Crystals of space group P-3m1: search for a crystal with the required elastic constant C33

Calculations with MACE-MPA-0 in MACE 0.3.16 were run one candidate at a time to find which of 8 crystals of space group P-3m1 gives an elastic constant C33 of 89.1 GPa within 7.0 GPa. The volume per atom of each candidate was already known from earlier calculations and is listed below.

```json
[
  {"candidate": "CoPt2Si6", "volume per atom (Å³)": 15.238},
  {"candidate": "Ca2Zn5Ni5", "volume per atom (Å³)": 15.432},
  {"candidate": "Ba3Nb2SnO9", "volume per atom (Å³)": 16.242},
  {"candidate": "LaGa2BiO6", "volume per atom (Å³)": 14.203},
  {"candidate": "TaNb2C3", "volume per atom (Å³)": 11.354},
  {"candidate": "In3Ag2", "volume per atom (Å³)": 23.753},
  {"candidate": "Ba3ZrNb2O9", "volume per atom (Å³)": 14.678},
  {"candidate": "Sn3Se2S", "volume per atom (Å³)": 26.819}
]
```

The choice was guided by earlier results for crystals of space group P-3m1, among which a larger volume per atom mostly went with a lower elastic constant C33. Ca2Zn5Ni5 was calculated first. Its elastic constant C33 came out at 161.6 GPa. With the result too high, the search moved to a larger volume per atom: Ba3Nb2SnO9 (16.242 Å³), which gave 99.1 GPa. Since the value exceeded the target, In3Ag2 was chosen for its larger volume per atom of 23.753 Å³. The result was 54.6 GPa. Result: no crystal found. The rule used for the search, together with the results obtained, indicated a volume per atom between 16.242 Å³ and 23.753 Å³. None of the candidates not yet tried lay within those limits. The closest was Ba3Nb2SnO9, at 99.1 GPa. In total, three runs were made.